The goal is to find which of 10 crystals that contain calcium has a formation energy of −1.44 eV/atom, within 0.10 eV/atom. The formation energy is calculated with SevenNet-0 in SevenNet 0.13.0, one candidate at a time.

Earlier calculations provide the mean nearest-neighbour distance of all candidates. These values are listed below.

```
candidate  structure  mean nearest-neighbour distance (Å)
Ca2GaAuO4     P4/mmm                               2.2066
CaMg2CdO4         Cm                               2.0543
SrCaTi2O6      I-42m                               2.0849
CaZnO2         P-4m2                               2.0965
CaNb2Se6    P4_2/mnm                               2.5843
Ca4Li5Al3       P2/m                               3.0284
CaScGaC2       P-4m2                               2.3643
CaTiS3          P4mm                               2.4040
CaCuSO          Pmmm                               2.2493
BaCaZr2O6       Cmmm                               2.2294
```

The choice of candidate follows earlier results. For crystals that contain calcium, the mean nearest-neighbour distance and the formation energy mostly rise together. The first candidate is BaCaZr2O6. Its formation energy comes out as −3.20 eV/atom. This result is too low. So the next candidate should have a larger mean nearest-neighbour distance. I chose CaNb2Se6, with a mean nearest-neighbour distance of 2.5843 Å. It gives −0.83 eV/atom. The last two results define a straight line. On this line, the target lies at a mean nearest-neighbour distance of about 2.4930 Å. The next candidate is CaTiS3, with 2.4040 Å. It gives −1.47 eV/atom. This crystal meets the target. No further candidates need to be checked.